### Searching crystals with the wurtzite structure for a given band gap

We search 13 crystals with the wurtzite structure for a band gap of 1.6 eV, allowing 0.1 eV. The candidates are calculated one after another with HSE06, using VASP 6.6.1. These calculations use structures that had already been relaxed with PBE.

Below, each candidate is listed with its mean atomic mass, which is known beforehand.

| candidate | mean atomic mass (u) |
|---|---|
| InBi | 161.9 |
| HgS | 116.3 |
| HgO | 108.3 |
| CdO | 64.2 |
| ZnSe | 72.2 |
| CuCl | 49.5 |
| GeC | 42.3 |
| PbS | 119.6 |
| GaP | 50.3 |
| PbSe | 143.1 |
| AlN | 20.5 |
| AgCl | 71.7 |
| HgSe | 139.8 |

For crystals with the wurtzite structure, earlier results show that mean atomic mass and band gap mostly move in opposite directions: a higher mean atomic mass usually means a smaller band gap. The choice follows from this. First, CuCl is calculated. The result is 2.4 eV. This is too high, so the next candidate should have a higher mean atomic mass: ZnSe, with 72.2 u. It gives 2.3 eV. The value exceeds the target, which points to a crystal with a higher mean atomic mass. HgO has 108.3 u, and its calculation gives 0.0 eV. The search therefore ends without a match. Taken together, the results so far and the rule that guided the search place the mean atomic mass of the wanted crystal between 72.2 u and 108.3 u, yet none of the untried candidates falls in that range. The nearest value came from ZnSe, at 2.3 eV. This conclusion rests on three runs.